**The pressure required for a set minimum direct gap in NaLiMg2F6 (Amm2)**

We seek the pressure at which NaLiMg2F6 (Amm2) has a minimum direct gap of 6.897 eV, to within 0.040 eV. The minimum direct gap is calculated with PBEsol using VASP. Consider only 0, 2.5, 5 and 10 GPa, since runs at any other setting are not possible here.

The first run, at 2.5 GPa, gives 7.123 eV. The value is above the target, and a single point gives no direction. We therefore try 0 GPa, which gives 6.908 eV. Since this agrees with the target 6.897 eV within the tolerance, the search stops here.